## Finding the share of Hf replaced by Nb that gives ZrHfZn2 (P4mm) a chosen lattice parameter b

For ZrHfZn2 (P4mm), we look for the share of Hf replaced by Nb at which the lattice parameter b comes to 4.36 Å, within 0.01 Å. Each run is a calculation with PBE in GPAW 26.7.0. Calculations are available only at the following settings: 0, 33.3, 66.7 and 100 %.

At 66.7 %, the first calculation gives 4.20 Å. The value is too low. Since one run cannot tell us in which direction to move, we try a second setting, 33.3 %, and obtain 4.27 Å. The direction was right, but the step was too small. A run further on, at 0 %, gives 4.36 Å. The search therefore ends after three runs, since the result is within the tolerance.